The question here is at which biaxial strain in the (0001) plane the density of states near the Fermi level of HfWSiC (R3m) reaches 0.179 states/eV per atom, to within 0.010 states/eV per atom. We answer it with r2SCAN+rVV10 calculations in VASP. The structures themselves come from an earlier relaxation with r2SCAN, not from the method used for the properties. Only a fixed set of settings is available for the runs, namely -1.6, -0.8, 0, +0.8 and +1.6 %.

At 0 %, the starting point, the calculation yields 0.252 states/eV per atom. The value is above the target. With only one point we cannot yet say in which direction to move, so we try +0.8 % next and get 0.210 states/eV per atom. The last two runs define a straight line, and it meets the target at about +1.39 %. Since +1.6 % is the nearest setting we can use, we run there and find 0.176 states/eV per atom. At +1.6 % we get 0.176 states/eV per atom, close enough to 0.179 states/eV per atom, so the search ends after three runs.